## Among crystals that contain nitrogen, a crystal with the wanted maximum zone-centre phonon frequency without LO shift

We are looking among 12 crystals that contain nitrogen for one with a maximum zone-centre phonon frequency without LO shift of 834.49 cm⁻¹, to within 10.00 cm⁻¹. Each candidate is calculated separately with PET-MAD-S 1.6 in UPET. The following table collects the mean nearest-neighbour distance of the candidates from earlier calculations.

| candidate | structure | mean nearest-neighbour distance (Å) |
|---|---|---|
| Ni2NF | P-4m2 | 1.8702 |
| Zr4Mo2BN | P-3m1 | 2.4816 |
| Al2GaSbN2 | Cm | 2.0467 |
| Al2Ga2PN3 | Pm | 1.9825 |
| Al2PN | Cm | 2.0265 |
| Ga3AsN2 | Cmc2_1 | 2.0502 |
| TiWN | P3m1 | 2.0921 |
| Y3Sc2AlN6 | Cm | 2.2245 |
| Si3As3N | P6_3/m | 2.0122 |
| V2N | I4_1/amd | 1.9314 |
| Y4N3F3 | C2 | 2.2576 |
| YSc4BN6 | P3m1 | 1.9820 |

For crystals that contain nitrogen, earlier results show a maximum zone-centre phonon frequency without LO shift that is mostly lower where the mean nearest-neighbour distance is larger. We let this guide which candidate to try.

First up is Al2PN, with a result of 673.73 cm⁻¹.

Since we fell short, we look for a smaller mean nearest-neighbour distance. Ni2NF, at 1.8702 Å, gives 843.68 cm⁻¹.

This is within the tolerance, so the search ends with this crystal after two runs.